**Selection by maximum zone-centre phonon frequency without LO shift within a set of crystals that contain zinc**

Among 13 crystals that contain zinc, which one has a maximum zone-centre phonon frequency without LO shift of 352.33 cm⁻¹? The tolerance is 20.00 cm⁻¹. Candidates are calculated one after another with PBEsol in Quantum ESPRESSO. Earlier calculations provide one bulk modulus per candidate. The table lists these values.

| candidate | bulk modulus (GPa) |
|---|---|
| Zn2InPN4 (I-4) | 177 |
| Zn2BeS3 (P3m1) | 84 |
| Zn2BeSeS2 (I-4m2) | 80 |
| ZnCd2HgSe4 (P-4m2) | 55 |
| BaZnAsF (P4/nmm) | 56 |
| Zn2BeS3 (Imm2) | 85 |
| MgZn2SeS2 (P3m1) | 67 |
| MnZnCl2F2 (Cmmm) | 77 |
| Li2ZnGeO4 (C2/m) | 116 |
| Zn2TeS (P-4m2) | 62 |
| ZnBeS2 (P3m1) | 86 |
| MgZnCdTe3 (P3m1) | 42 |
| ZnHgSe2 (P3m1) | 56 |

Earlier results indicate a rule for crystals that contain zinc. Those with a higher bulk modulus mostly show a higher maximum zone-centre phonon frequency without LO shift. The search relies on this rule.

Candidate one is Zn2TeS. Its calculated maximum zone-centre phonon frequency without LO shift is 264.57 cm⁻¹. The value is below the target. The next candidate needs a higher bulk modulus. Zn2BeSeS2 has 80 GPa and gives 543.98 cm⁻¹. A straight line through the last two results puts the target at a bulk modulus of about 68 GPa. Of the crystals left, MgZn2SeS2 comes nearest with 67 GPa, and it gives 356.31 cm⁻¹. This is the crystal that was looked for. No further candidates need to be checked.